Question: which strain along [100] under uniaxial stress brings the density of TaFeO4 (P2_1/c) to 7.184 g/cm³, within 0.006 g/cm³? We use PET-OMat-S calculations in UPET to find out. Pick the setting from this list: -1.2, 0, +1.2 and +2.4 %. Other values cannot be run.

We start at +1.2 %. The result is 7.201 g/cm³. So far the result is too high. We use a known fact here: stretching a crystal usually lowers its density. This points to +2.4 %, which gives 7.169 g/cm³. Settings +1.2 % and +2.4 % sit next to each other. The target 7.184 g/cm³ falls between their results. Neither is close enough. The nearer one is +2.4 %, with 7.169 g/cm³. Drawing a line between them, we reach the target at about +1.8 %.